Locating the biaxial strain in the (001) plane at which SiGe5N8 (I-4) reached the desired minimum direct gap

In this section, the biaxial strain in the (001) plane was sought at which the minimum direct gap of SiGe5N8 (I-4) reached 4.40 eV to within 0.03 eV. The runs were made with PBE0@PBE in GPAW 26.7.0. The crystal structures had been relaxed beforehand with PBEsol. Only the settings -2.4, -1.2, 0, +1.2 and +2.4 % were open to calculation.

The value obtained in the first run, at 0 %, was 4.54 eV. As the result lay above the target and the direction was not yet known, a second run was made at +1.2 %. This gave 4.39 eV. Since the value was within the tolerance, the search concluded, having required two runs in all.